We look for a crystal with a minimum direct gap of 2.4 eV, within 0.1 eV, among 12 crystals that contain tin. Candidates are calculated one at a time with SCAN, using VASP. The structures used here come from an earlier relaxation with r2SCAN.

Each candidate's mean atomic mass is already available and is shown in the table below.

\begin{tabular}{lrr}
\hline
candidate & structure & mean atomic mass (u) \\
\hline
MgSi2SnO6 & C2/c & 29.5 \\
Sn4TeSe2S5 & Cm & 76.7 \\
GeSnO4 & P2\_1/c & 42.6 \\
MgSn2Pb3Se6 & P3m1 & 113.1 \\
La3AgSnS7 & P6\_3 & 72.3 \\
Hf3SnO8 & Cmmm & 65.2 \\
ZnSi2SnO6 & C2/c & 33.6 \\
Ge2SnN4 & P2\_1/m & 45.7 \\
SnSiO4 & Ima2 & 35.1 \\
SiGeSnTe6 & Cc & 109.4 \\
HfSnS4 & Imma & 70.9 \\
ZrSnPb2O6 & P4mm & 72.0 \\
\hline
\end{tabular}

Earlier results for crystals that contain tin show that those with a higher mean atomic mass mostly have a smaller minimum direct gap. This guides the choice of candidates.

1. A first calculation for MgSi2SnO6 gives a minimum direct gap of 3.7 eV.
2. Since the value is too high, the next choice is Hf3SnO8, with a higher mean atomic mass of 65.2 u. The result is 2.6 eV.
3. From the last two results, a straight line reaches the target at a mean atomic mass of roughly 71.7 u. The remaining candidate closest to this is ZrSnPb2O6, at 72.0 u, and it gives 2.8 eV.
4. For ZrSnPb2O6, the value moved away from the target rather than toward it. The mean atomic mass is therefore not all that counts, and the search goes on. Since the value is too high, the next choice is Sn4TeSe2S5, with a higher mean atomic mass of 76.7 u. The result is 0.3 eV.
5. This is too low, so the next candidate has a lower mean atomic mass: La3AgSnS7, whose mean atomic mass is 72.3 u. It gives 2.4 eV.

With 2.4 eV, La3AgSnS7 meets the target of 2.4 eV. This took five runs.